For Ga4AsP3 (Amm2), the share of Ga replaced by Al is sought at which its mean nearest-neighbour distance comes to 2.3790 Å, within 0.0008 Å, by means of PBEsol calculations performed with VASP. Calculations are available only at 0, 25, 50, 75 and 100 %, so the answer can be given only in terms of these settings.

At 0 %, the initial run produces 2.3639 Å. The opening run used a setting at the limit of the range, and its value turned out to be too low. This left only one side of the range open, so the search moved on to 50 %, where the value was 2.3720 Å.

A linear estimate based on the last two runs puts the target near 93 %. Since the closest setting available is 100 %, the run is made there, with a result of 2.3793 Å. This falls within the tolerance around the target of 2.3790 Å, so the search closes after three runs.